At which uniaxial strain along z does the energy above the undeformed crystal of InP (zinc blende) come to 1.9 meV/atom, within 0.4 meV/atom? This is answered by r2SCAN calculations carried out in the unnamed code. Only -3, -2.5, -2, -1.5, -1 and -0.5 % are supported as settings for new runs.

At -3 %, a value of 7.2 meV/atom is obtained.

It is known that the energy rises as the crystal is deformed further. With the current value too high, -1.5 % was therefore chosen next, and 1.8 meV/atom was obtained.

Since the target is reached within the tolerance, the search is complete.